For AlGaIn4N6 (Cm), the question is which strain along [001] under uniaxial stress brings the minimum direct gap to 1.296 eV within 0.010 eV. Calculations with HSE06@PBE in GPAW 26.7.0 were used to find out. The crystal structures had already been relaxed with PBEsol before these calculations were done. Because the available runs cover just -2, -1, 0, +1 and +2 %, the question can only be answered to the resolution of these settings.

The first run, at 0 %, gives 1.357 eV.

As the value is too high and the right direction is not yet known, the next run was at +1 %. It gives 1.314 eV.

This is closer but still short of the target, so I moved further in the same direction to +2 %, which gives 1.264 eV.

Although 1.296 eV falls between the results for the adjacent settings +1 % and +2 %, neither result is within the tolerance, so no suitable setting was found. The best available is +1 %, which gives 1.314 eV. A linear estimate between the two places the target at about +1.4 %.